Of 8 crystals of space group P6_3/mmc, one is sought whose minimum direct gap is 1.0 eV, within 0.1 eV. Runs use PBE in the unnamed plane-wave code, one candidate after another. The formation energy of every candidate is already known from earlier calculations. The values are these.

```
candidate,formation energy (eV/atom)
Sr3BAsO3,-2.36
LiInO2,-1.62
Zn4AlInO7,-1.74
LiGaO2,-1.78
CaIF,-2.68
ScIn3C3,0.53
LiAlO2,-2.50
AlInO3,-2.23
```

Earlier results for crystals of space group P6_3/mmc show that those with a higher formation energy mostly have a smaller minimum direct gap. This guides the choice here, though the rule is drawn from crystals of space group P6_3/mmc only.

First candidate: AlInO3. It gives 2.5 eV.

Above the target, so the search moves to a higher formation energy. LiInO2, with -1.62 eV/atom, gives 1.9 eV.

Too high. The next candidate should have a higher formation energy, so ScIn3C3 (0.53 eV/atom) is tried. It gives 0.3 eV.

The search has come to an end with no match for 1.0 eV. Judging by the results and the rule behind the search, the formation energy ought to be between -1.62 eV/atom and 0.53 eV/atom. None of the untried candidates sits in that band. Of those tried, ScIn3C3 was nearest, with 0.3 eV.